The question was at which share of Ga replaced by Mg the lattice parameter c of AlGa2Sb3 (C222_1) would reach 6.1732 Å, within 0.0030 Å, and we answered it with PET-MAD-S 1.6 calculations in UPET 0.3.1. Only the settings 0, 6.25, 12.5 and 25 % are admissible for the calculations.

We started at 12.5 % and got 6.1871 Å.

The value was above the target, but a single point did not show the direction, so we tried 25 % next and got 6.2169 Å.

We drew a straight line through the last two points, which hit the target near 6.7 %. We ran at 6.25 %, the closest setting we had, and got 6.1719 Å.

That fell inside the tolerance, and we were done after three runs.